# Picking a crystal by minimum direct gap among crystals that contain oxygen

The question is which of 13 crystals that contain oxygen has a minimum direct gap of 2.18 eV, within 0.20 eV. I calculated the minimum direct gap with PBEsol in Quantum ESPRESSO, one candidate at a time.

Known mean atomic mass for all candidates:

```
candidate   structure  mean atomic mass (u)
Ca8Sb4H2O      I4/mmm                    55
MgZn3O4         I-42m                    36
BaMgHfTiO6       Pmmm                    48
NaNbO3            R3c                    33
LiZnPO4           I-4                    24
GeO2             Pa-3                    35
BaTiSO2        P4/mmm                    50
MgVSbO6            Cm                    33
YScSi2O7           C2                    27
LiMgPO4          Pnma                    18
ZnSiO3             Cm                    28
ZrSiO4          F-43m                    31
BaSrTi2O6       Fm-3m                    42
```

For crystals that contain oxygen, earlier results suggest that those with a higher mean atomic mass mostly have a smaller minimum direct gap. That helps narrow down which candidate to try.

First up: Ca8Sb4H2O, with a minimum direct gap of 0.79 eV.

Too low. Moving to a lower mean atomic mass, the next candidate is BaMgHfTiO6 (48 u), which gives 2.31 eV.

This one meets the target of 2.18 eV, so the search ends here after two runs.